To find a crystal with an effective electron mass of 0.23 mₑ, within 0.02 mₑ, among 10 crystals of space group Immm, the candidates are calculated successively with PBE in VASP 6.6.1.

For each candidate, the band gap has been determined in earlier calculations. These values are collected below.

```
candidate  band gap (eV)
Y2InN3             1.286
YAl2N3             1.382
Na2PtO2            1.397
Rb4AgCl5           2.771
Zr2GeO6            0.752
TiSiSn2O8          1.676
K4AgCl5            2.886
MgPb2SeS2          0.557
Na4AgCl5           2.684
Li4AgCl5           2.796
```

Earlier results for crystals of space group Immm show that those with a larger band gap mostly have a larger effective electron mass, and this guides the choice of candidates.

For Y2InN3, the first candidate, the calculation yields 0.38 mₑ. Being too high, this value points to a crystal with a smaller band gap. Zr2GeO6, with 0.752 eV, is calculated next and gives 0.54 mₑ. The outcome for Zr2GeO6 runs against the guiding tendency and takes the value further from the target. The band gap is therefore an imperfect guide, and the search goes on. Since the value exceeds the target, the next candidate should have a smaller band gap. The choice falls on MgPb2SeS2 (0.557 eV), which gives 0.23 mₑ. Accordingly, this is the crystal that was looked for, and no further candidates need be examined.